For MnNiPdPt (Pmmm), I searched for the pressure that sets its maximum atomic spin moment to 3.51 μB, within 0.01 μB, using PBE in GPAW 26.7.0. I could only run the calculations at 0, 4, 8 and 16 GPa, so the answer has to come from those settings.

I began with 0 GPa, which gives 3.55 μB. At the edge of the available range, the first setting gives a value above the target. The search is thus restricted to one side. Setting 4 GPa is tried next and yields 3.51 μB. That result lies within the tolerance, so two runs were all it took.